Take 12 crystals that contain tellurium. We look for a longitudinal speed of sound of 3.555 km/s, with a tolerance of 0.060 km/s. We calculate one crystal after another with Stillinger-Weber in LAMMPS. We do know the mean atomic mass of every candidate. The table lists it:

| candidate | structure | mean atomic mass (u) |
|---|---|---|
| Zn3Cd2Te5 | R3m | 105.90 |
| Zn7HgTe7Se | Pm | 101.90 |
| Zn5HgTe6 | Pm | 107.76 |
| Zn5Te2Se3 | Imm2 | 81.90 |
| ZnCd2Te2Se | Imm2 | 104.06 |
| Zn2Hg6Te6SeS | R3m | 138.18 |
| HgCdTe2 | Cm | 142.05 |
| Hg4Te3Se | Cm | 158.02 |
| Cd3HgTe2SeS | Cm | 113.01 |
| HgZnTe2 | R3m | 130.29 |
| Cd3HgTeSe2S | Cm | 106.93 |
| Zn4Te2SeS | Pmm2 | 78.47 |

For crystals that contain tellurium, a higher mean atomic mass mostly goes with a lower longitudinal speed of sound. That is what earlier results show. So it guides which candidate we pick. The search begins with Hg4Te3Se. Its longitudinal speed of sound is 2.819 km/s. Below target. We go to Zn2Hg6Te6SeS, with its lower mean atomic mass of 138.18 u, and get 3.052 km/s. The last two results define a straight line. That line reaches the target near a mean atomic mass of 95.35 u. So we take Zn7HgTe7Se, at 101.90 u, and get 3.794 km/s. A linear estimate from the last two points says the mean atomic mass should be about 113.59 u. The closest remaining candidate is Cd3HgTe2SeS, with 113.01 u. Its result is 3.542 km/s. This is close enough to 3.555 km/s. So this crystal is the one we wanted.